The question is at which biaxial strain in the (0001) plane the mean nearest-neighbour distance of WMoSe2S2 (P3m1) reaches 2.461 Å, within 0.001 Å. Calculations with PBE+D3(BJ) in GPAW are used to answer it. The accessible settings are limited to 0, +1, +2 and +3 %, and the answer is therefore confined to these values.

The series began at 0 %, with a result of 2.448 Å. Since the value so far is too low and stretching a crystal usually moves its atoms apart, the search continued with +1 %. This run gave 2.454 Å. A straight line through the last two runs reaches the target at about +2.2 %. The nearest available setting, +2 %, gave 2.461 Å. The result agrees with the target of 2.461 Å within the tolerance, so no further runs are needed. The search took three runs.